This search looked for the biaxial strain in the (001) plane at which NiSb2 (Pnnm) had a volume per atom of 21.318 Å³, within 0.050 Å³. All runs used MACE-MPA-0 in MACE 0.3.16. Runs could be carried out only at -2.4, -1.2, 0, +1.2 and +2.4 %.

Starting at −2.4 %, the calculation returned 21.061 Å³.

So far the value had been too low. It is established that stretching a crystal usually gives it more volume, so −1.2 % was chosen for the next run, and it gave 21.348 Å³. This met the requirement, and no further runs were made.